Question: at which pressure does the mean nearest-neighbour distance of Rb4PCl (P-6m2) reach 3.289 Å, within 0.005 Å? The answer is obtained from PBEsol calculations in Quantum ESPRESSO. Calculations are available only at 0, 0.5, 1 and 2 GPa.

The first run, at 2 GPa, gives 3.237 Å. It is known that pressure usually brings the atoms closer together. As the value so far is too low, the search continued with 0.5 GPa. The result was 3.303 Å. By a linear estimate from the two latest runs, the target lies at about 0.82 GPa. The run is made at 1 GPa, the nearest possible setting, and gives 3.278 Å. No setting meets the tolerance. The neighbouring settings 0.5 GPa and 1 GPa bracket the target 3.289 Å, but neither result is close enough. The closest is 1 GPa, with 3.278 Å. Linear interpolation between the two results reaches the target at about 0.78 GPa.